## Screening films with (010) faces for a target electron affinity

The task here is to pick out, from 12 films with (010) faces, one with an electron affinity of 5.2 eV to within 0.1 eV. The electron affinity is calculated one crystal after another, using PBE+D3(BJ) in GPAW 26.7.0. The crystal structures were relaxed with PBEsol beforehand.

Here is the band gap for each candidate, taken from earlier calculations.

```
candidate        crystal structure    film  band gap (eV)
Si2GeN4(010)                P2_1/m   7.4 Å          1.094
Sn2PbO3(010)                P2_1/m   7.9 Å          0.981
Al4AsP3(010)                    Cm   5.9 Å          0.343
BiSb3Te5Se(010)                 Cm   4.3 Å          1.247
AlGa2N3(010)                  Imm2  14.2 Å          2.185
AlGaInP3(010)                 Imm2   5.9 Å          0.398
AlGaInSb3(010)                Imm2   4.4 Å          0.860
GeSnO4(010)                   Cmmm   9.8 Å          0.876
ZnSiN2(010)                 Pna2_1   9.4 Å          2.539
NaHO(010)                   P2_1/m   6.7 Å          2.667
Li3AlGa2O6(010)               C2/m   8.6 Å          2.697
AlIn2P3(010)                  Imm2   6.1 Å          0.655
```

For films with (010) faces, previous results show the electron affinity is mostly smaller where the band gap is larger. We use this to pick the next candidate.

Starting with Sn2PbO3(010), the calculated electron affinity is 3.4 eV.

The result is below the target, so the next candidate should have a smaller band gap. Al4AsP3(010) has 0.343 eV and comes out at 5.2 eV.

This crystal fits the target of 5.2 eV. The search ends here.